At which pressure does the lattice parameter a of WMoSeS3 (P3m1) come to 3.234 Å, within 0.002 Å? We settle this by calculations with GFN1-xTB in tblite 0.8.0. Calculations are available only at the following settings: 0, 1, 2 and 3 GPa.

We begin at 0 GPa and obtain 3.247 Å. The value so far is too high. Since pressure usually shortens the lattice parameters, the next setting to try is 2 GPa, which gives 3.221 Å.

A straight line through the last two runs reaches the target at about 1.0 GPa. The nearest available setting is 1 GPa, which gives 3.234 Å. The result lies within the tolerance of the target value, so no further runs are needed.